This brief searches 12 crystals that contain oxygen for a volume per atom of 14.21 Å³ within 0.20 Å³. Candidates are calculated one by one with MACE-MPA-0 in MACE. Each candidate's mean atomic mass is known in advance:

| candidate | structure | mean atomic mass (u) |
|---|---|---|
| RuSnPb2O6 | P4/mmm | 73.02 |
| PbSbAsO6 | P-31c | 55.54 |
| KHf2TiO6 | C2/m | 53.99 |
| ScHO | Fddd | 20.65 |
| ZrSiO4 | I-4m2 | 30.55 |
| HfTa3C2O2 | P3m1 | 97.17 |
| Y2ScGaO6 | R3 | 38.85 |
| AlInB2O6 | R-3 | 25.94 |
| Sb4S5O5 | P-1 | 51.95 |
| BaNbO3 | cubic perovskite | 55.65 |
| ZrHfSi2O8 | Imm2 | 37.82 |
| Cd2HgO3 | R-3m | 78.90 |

Among crystals that contain oxygen, a higher mean atomic mass has mostly gone with a larger volume per atom in earlier results. The choice follows this.

Starting with AlInB2O6, the calculated volume per atom is 9.43 Å³. The last result is too low, so a crystal with a higher mean atomic mass comes next: BaNbO3, at 55.65 u. It gives 14.30 Å³. The search ends with this crystal, which meets the target after two runs.